For Al2O3 (R-3c), the aim is a minimum direct gap of 8.13 eV, within 0.02 eV, by adjusting the pressure. Each run is calculated with HSE06@PBE in GPAW. Before these calculations, the structures were relaxed with PBEsol. No settings other than 0, 2, 4 and 8 GPa were accessible to the calculations.

The initial run at 2 GPa yields 8.09 eV.
With the value too low and only one run so far, a second run at 8 GPa is needed. It yields 8.38 eV.
The target lies between the results at 2 GPa and 8 GPa, so the next run is at 4 GPa, between them. It gives 8.19 eV.
The search ends without a match. The settings 2 GPa and 4 GPa are neighbours whose results bracket the target of 8.13 eV, though both miss the tolerance. The closest result is that of 2 GPa, at 8.09 eV, and a linear estimate puts the target at about 2.8 GPa.